The question here is at which biaxial strain in the (001) plane the minimum direct gap of Ge3SnTeSe3 (Pm) reaches 1.155 eV, within 0.005 eV, and we answer it with HSE06@PBE calculations in GPAW 26.7.0. The geometries used here come from an earlier relaxation with rVV10. Keep in mind, though, that runs are possible at 0, +0.8, +1.6 and +2.4 % and nowhere in between.

First we try +2.4 %. That gives 1.226 eV.
The first run lay at the limit of the available settings, and its value is too high. Of the settings left, +1.6 % is taken next. The result is 1.187 eV.
Drawing a straight line through the last two points puts the target near +0.94 %, so we go to +0.8 %, the closest available setting, and get 1.156 eV.
So we have hit the target of 1.155 eV within the tolerance, and it took three runs in total.